Finding a crystal with a specified maximum gap near the Fermi level among point defects in crystals that contain germanium

Which of 10 point defects in crystals that contain germanium has a maximum gap near the Fermi level of 1.99 eV, within 0.07 eV? This was determined by calculating the maximum gap near the Fermi level of one candidate at a time in CP2K 2026.2 with PBE.

For each candidate, change in volume per atom is already known from earlier calculations and is listed here:

| candidate | crystal structure | defect | change in volume (%) |
|---|---|---|---|
| HfGeO4 | Cmmm | 6.25% F, −0.8% biaxial strain in the (010) plane | -0.033 |
| Si5Ge3 | P-43m | Ga-doped, cell of 32 atoms | 0.533 |
| Hf2GeSnO8 | Immm | Ta-doped, cell of 36 atoms | 0.489 |
| Si7Ge | P-43m | P-doped, cell of 64 atoms | -0.651 |
| Si5Ge | P3m1 | As-doped, cell of 36 atoms | -0.172 |
| SiGeO4 | Cmmm | Ga-doped, +1% biaxial strain in the (001) plane, cell of 24 atoms | 2.180 |
| Si5GeN8 | Pm | S-doped, cell of 28 atoms | 4.996 |
| Ge2SnTeSe2 | P3m1 | 12.5% P | -2.031 |
| Si2Ge | Cm | Ga-doped, cell of 24 atoms | 0.778 |
| SiGe | zinc blende | In-doped, cell of 54 atoms | 1.154 |

Since earlier results for point defects in crystals that contain germanium show that a larger maximum gap near the Fermi level is mostly found together with a larger change in volume per atom, the candidates were chosen accordingly.

HfGeO4 with 6.25% F was calculated first and gives 1.86 eV. Too low a value is obtained, so the search moves to a larger change in volume per atom. Ga-doped Si5Ge3, at 0.533 %, gives 0.53 eV. For Ga-doped Si5Ge3, the result went the wrong way despite its change in volume per atom. Other factors besides change in volume per atom clearly play a part, so further candidates are calculated. To bring the result up, S-doped Si5GeN8 was tried, having a larger change in volume per atom of 4.996 %. It gives 2.02 eV. This crystal meets the tolerance and is the one that was looked for.